ZnS (wurtzite): volume per atom against biaxial strain in the (10-10) plane

Calculations with Stillinger-Weber in LAMMPS 22 Jul 2025 are used to find a suitable biaxial strain in the (10-10) plane for ZnS (wurtzite). The target is a volume per atom of 20.005 Å³. The tolerance is 0.020 Å³. Runs are possible only at the following settings: -0.75, 0, +0.75 and +1.5 %.

The starting setting is −0.75 %. The calculated value there is 19.632 Å³. The current value is too low. It is known that stretching a crystal usually gives it more volume. The search therefore moves to 0 %, which gives 19.749 Å³. A linear estimate from the last two runs puts the target near +1.64 %. The closest setting that can be used is +1.5 %. It gives 20.015 Å³. The target of 20.005 Å³ is reached within the tolerance. The search stops after three runs.